Among 12 crystals of two elements, one with a mean nearest-neighbour distance of 1.585 Å (tolerance 0.050 Å) is sought. Each candidate is calculated separately, PBE+D4 in VASP 6.6.1.

Each candidate's mean atomic mass is known in advance, as follows:

```
candidate    structure  mean atomic mass (u)
MgZn           WC type                 44.84
BN            wurtzite                 12.41
InSe             P-6m2                 96.90
Sr2Bi           I4/mmm                128.07
Cu2O             Pn-3m                 47.70
HgTe            P3_221                164.09
SiC        zinc blende                 20.05
LiAl             Fd-3m                 16.96
AlP        zinc blende                 28.98
BiSb       zinc blende                165.37
CuCl2           P4/mmm                 44.82
CdO          rock salt                 64.20
```

In earlier results for crystals of two elements, mean atomic mass and mean nearest-neighbour distance mostly rise together: a higher mean atomic mass goes with a larger mean nearest-neighbour distance. The next candidate is chosen on that basis.

The search starts at HgTe, which gives a mean nearest-neighbour distance of 2.758 Å. Too high, so a crystal with a lower mean atomic mass is next: CuCl2 (mean atomic mass 44.82 u). It gives 2.244 Å. To bring the value down, BN is chosen for its lower mean atomic mass (12.41 u). Result: 1.560 Å. This crystal meets the target within the tolerance. The search stops here.